Goal: a formation energy of -0.2953 eV/atom, within 0.0500 eV/atom, among 12 crystals that contain lithium. Candidates are calculated singly with PBE in VASP 6.6.1.

Before the search, the mean nearest-neighbour distance of each candidate is known from previous calculations, as listed below.

```
candidate           mean nearest-neighbour distance (Å)
Li2Zn4NiPt (R-3m)                                2.5458
BaNaLi4Si2 (Pmm2)                                2.8012
Li2AgSb (Cmcm)                                   2.7858
LiInS (P4/mmm)                                   2.5591
Li3CuO3 (P4_2/mnm)                               1.8849
NaLiFe4O6 (P-3m1)                                2.1099
LiGaO2 (Cmmm)                                    1.8948
Na3LiBr4 (Pm-3m)                                 2.9640
Li2SnPb (Heusler)                                3.0410
LiCuBrF (R3m)                                    2.1786
KLiSO (P3m1)                                     2.1014
Li3PSeS3 (Amm2)                                  2.2391
```

The choice of candidate rests on a trend from earlier results for crystals that contain lithium. Those with a larger mean nearest-neighbour distance mostly show a higher formation energy.

We start with LiCuBrF and obtain -1.4141 eV/atom.

The result is too low. With a larger mean nearest-neighbour distance of 2.9640 Å, Na3LiBr4 is next and gives -1.6205 eV/atom.

The rule of thumb fails for Na3LiBr4, whose result moved away from the target. The mean nearest-neighbour distance is therefore not the only thing that counts. Since the result is below target, Li2SnPb is chosen for its larger mean nearest-neighbour distance of 3.0410 Å. It gives -0.3068 eV/atom.

This is the crystal sought. It was found after three runs.